For Na5LiSe6 (P-62m), the pressure is sought at which the volume per atom equals 21.4 Å³ within a tolerance of 0.2 Å³. The calculations use LDA in SIESTA. At settings other than 0, 1.5, 3, 4.5 and 6 GPa, no runs could be done.

A first run is made at 0 GPa. It gives 23.4 Å³. It is known that pressure lowers the volume per atom. With the current value too high, the search therefore moves to 1.5 GPa, where the result is 22.3 Å³. By a linear estimate based on the last two runs, the target lies at about 2.7 GPa. The next run is therefore at 3 GPa, with the result 21.5 Å³. Since this value satisfies the tolerance, the search terminates after three runs.